### Screening of crystals of space group Fm-3m for a target band gap

The aim was to identify, among 13 crystals of space group Fm-3m, a crystal whose band gap equals 2.5 eV to within 0.3 eV. Calculations at the HSE06@PBE level were run with GPAW 26.7.0 for one candidate at a time. The geometries used were obtained from a preceding relaxation with PBEsol. The following table lists the candidates together with their known mean atomic mass.

| candidate | mean atomic mass (u) |
|---|---|
| Cs2AgAsBr6 | 92.8 |
| K2SiF6 | 24.5 |
| Sr2ZnTeO6 | 46.4 |
| Cs2GeF6 | 50.3 |
| Na2LiTlF6 | 37.1 |
| K3Bi | 81.6 |
| Ba2ZrSnO6 | 58.1 |
| BaSrZr2O6 | 50.3 |
| Cs2SnBr6 | 96.0 |
| Ca2LaNbO6 | 40.8 |
| Cs2NaYCl6 | 59.0 |
| Sr2HfPbO6 | 65.7 |
| Cs3BiCl6 | 82.0 |

For crystals of space group Fm-3m, it was found earlier that the band gap is mostly smaller where the mean atomic mass is higher. This trend is used in selecting candidates.

The first candidate was K2SiF6, for which a band gap of 9.8 eV was obtained.

A result above the target was obtained, so Cs3BiCl6 was selected, having a higher mean atomic mass of 82.0 u. The calculation gave 4.9 eV.

Since the last result was too high, a candidate with a higher mean atomic mass was taken. For Cs2SnBr6 (96.0 u), 2.4 eV was obtained.

The target of 2.5 eV is thus met within the tolerance, and the search is concluded after three runs.